I looked for the pressure that gives Sr2AlBiO6 (Fm-3m) a mean nearest-neighbour distance of 2.13 Å, allowing 0.01 Å either way. The calculations use MACE-MPA-0 in MACE. The available runs cover 0, 3, 6 and 9 GPa and nothing in between.

The first run, at 3 GPa, gives 2.11 Å. With the value too low, I used what is known from physics: pressure usually brings the atoms closer together. That pointed me to 0 GPa, and the run gave 2.13 Å. This result meets the target within the tolerance, and two runs were enough.